### A set band gap sought among crystals that contain aluminium

Goal: among 11 crystals that contain aluminium, a crystal with a band gap of 2.5 eV (within 0.1 eV). Each candidate was run singly with PBEsol in the unnamed code.

For each candidate the formation energy had been calculated before. The table gives these values.

```
candidate       structure  formation energy (eV/atom)
BaTa2Al2Pb3O12       I4mm                      -2.476
Al3NiRh2            P-3m1                      -0.902
AlWO4                C2/m                      -2.555
Ti2AlCuO6              R3                      -2.635
AlIn2BSb4              Cm                       0.194
Al2Ga2SbN3           Amm2                      -0.313
AlFeNiIr             Pmmm                      -0.352
Al2GaB2P5             R3m                      -0.226
Sc2AlInO6           P-6m2                      -2.874
Al2Au           CdI2 type                      -0.238
Al2SnO5              Cmcm                      -2.502
```

Among crystals that contain aluminium, a higher formation energy had mostly gone with a smaller band gap in earlier results. The search was steered by this.

1. The first crystal calculated was Al2Ga2SbN3, with a result of 0.0 eV.
2. To bring the value up toward the target, a lower formation energy was tried: Sc2AlInO6, at -2.874 eV/atom, which gave 2.5 eV.

Its result lay within the tolerance, so this was the crystal looked for. The search ended after two runs.